Target density of GaP (zinc blende): scan over biaxial strain in the (001) plane

The task was to find the biaxial strain in the (001) plane at which the density of GaP (zinc blende) reached 3.91 g/cm³, within 0.01 g/cm³. This was answered with calculations using PBE in VASP 6.6.1. Runs could be carried out only at 0, +0.8, +1.6 and +2.4 %.

Starting at 0 %, the calculation returned 4.01 g/cm³. The value at that point was too high. Since stretching a crystal usually lowers its density, the next run used +0.8 %, which gave 3.98 g/cm³. The last two runs, joined by a straight line, pointed to about +2.67 %. The next run was therefore made at +2.4 %, the nearest available setting, and gave 3.91 g/cm³. This was close enough to the target, and we stopped the search at that point.